### Which strain along [001] under uniaxial stress gives BaSrZr2O6 (Imm2) the minimum direct gap we want?

Using PBE in Quantum ESPRESSO, I look for the strain along [001] under uniaxial stress at which the minimum direct gap of BaSrZr2O6 (Imm2) equals 3.489 eV, within 0.010 eV. For this exercise, runs are possible at -1.2, 0, +1.2 and +2.4 % only.

I begin with 0 %, which yields 3.565 eV. Since the result is too high and one run shows no direction, I add a run at −1.2 %. It gives 3.587 eV. Wrong direction. I therefore try +2.4 % on the opposite side, which gives 3.451 eV. The linear estimate from the last two runs is about +1.4 %. I use +1.2 %, the nearest available setting, which gives 3.516 eV. The target of 3.489 eV falls between the results of the neighbouring settings +1.2 % and +2.4 %, and neither lies within the tolerance. So I end without a match and note +1.2 % as the closest, with 3.516 eV. Drawing a straight line between the two results, I estimate about +1.7 %.